Using PBEsol in the unnamed code, we look for the biaxial strain in the (11-20) plane at which MnSe (R-3m) has a maximum atomic spin moment of 4.077 μB, give or take 0.004 μB. We can only run the calculation at -2, -1, 0, +1 and +2 %.

Our first run is at -1 % and gives 4.031 μB. The result is too low, and with just one run the direction is unclear. We therefore try -2 %, which gives 4.002 μB.

Following a straight line through the last two runs, the target falls at about +0.6 %. So the next run is at +1 %, the nearest available setting, giving 4.076 μB. This is close enough to the target of 4.077 μB, and the search ends after three runs.